## Screening crystals that contain platinum by maximum zone-centre phonon frequency without LO shift

The search is for a crystal among 11 crystals that contain platinum whose maximum zone-centre phonon frequency without LO shift is 21.6 cm⁻¹, within 5.0 cm⁻¹. Candidates are calculated one at a time with MACE-MPA-0 in MACE 0.3.16.

From earlier calculations, the mean nearest-neighbour distances of the candidates are as follows.

```
candidate             mean nearest-neighbour distance (Å)
TaPt7Si8 (Pm)                                      2.4480
Mn3AlPt4 (Im-3m)                                   2.6869
La2PtSiO6 (R-3)                                    1.9861
Fe2Pd3Pt2 (I4/mmm)                                 2.6703
Fe3Ni8Pt (Pmmm)                                    2.5115
NbPt (CsCl type)                                   2.8288
Hf2FePt3 (R-3m)                                    2.6943
TiPt7Si8 (Pm)                                      2.4414
VPtSi (half-Heusler)                               2.5058
Cu5Pt (P-3m1)                                      2.5659
LiGaAgPt (F-43m)                                   2.7219
```

The choice of candidates rests on earlier results for crystals that contain platinum: in these, a larger mean nearest-neighbour distance usually comes with a lower maximum zone-centre phonon frequency without LO shift.

1. First, TaPt7Si8 is calculated. Its maximum zone-centre phonon frequency without LO shift comes out as 376.1 cm⁻¹.
2. This is too high, so a crystal with a larger mean nearest-neighbour distance comes next: LiGaAgPt, with a mean nearest-neighbour distance of 2.7219 Å. It gives 317.2 cm⁻¹.
3. Since the value is too high, NbPt is chosen next for its larger mean nearest-neighbour distance of 2.8288 Å. It yields 24.9 cm⁻¹.

The value matches 21.6 cm⁻¹ within the tolerance, so this is the crystal sought.